### Screening crystals of space group Cmcm by effective electron mass

Here 12 crystals of space group Cmcm are searched for an effective electron mass of 0.49 mₑ, within 0.01 mₑ, with one candidate at a time calculated by PBEsol in SIESTA. The band gap of each candidate is known from earlier calculations and is listed below.

<table>
<tr><th>candidate</th><th>band gap (eV)</th></tr>
<tr><td>NaHO</td><td>2.95</td></tr>
<tr><td>CaAgPO4</td><td>2.00</td></tr>
<tr><td>Hf2ZnO5</td><td>4.15</td></tr>
<tr><td>AgAuS</td><td>0.51</td></tr>
<tr><td>MgAgPO4</td><td>1.86</td></tr>
<tr><td>LiClO4</td><td>5.85</td></tr>
<tr><td>CaLi2Nb2O7</td><td>1.91</td></tr>
<tr><td>BiCN2F</td><td>1.40</td></tr>
<tr><td>CdAgPO4</td><td>0.92</td></tr>
<tr><td>SrAgPO4</td><td>1.99</td></tr>
<tr><td>CaSO4</td><td>5.92</td></tr>
<tr><td>ZnSi2O5</td><td>3.69</td></tr>
</table>

The choice is guided by earlier results for crystals of space group Cmcm: in these, a larger band gap mostly comes with a larger effective electron mass.

The search starts with CaAgPO4, which gives 0.41 mₑ. That is too low, so a crystal with a larger band gap comes next: NaHO, whose band gap is 2.95 eV. It gives 0.46 mₑ. Linear estimation from the last two results suggests a band gap of about 3.52 eV. Nearest among those left is ZnSi2O5, with 3.69 eV, which gives 0.38 mₑ. The result for ZnSi2O5 went the wrong way, which shows that the band gap is not the only thing that counts. The search continues from here. With the result below the target, Hf2ZnO5 is chosen for its larger band gap of 4.15 eV. It gives 0.49 mₑ. Since this is within the tolerance of the target value, this crystal is the one that was looked for, found after four runs.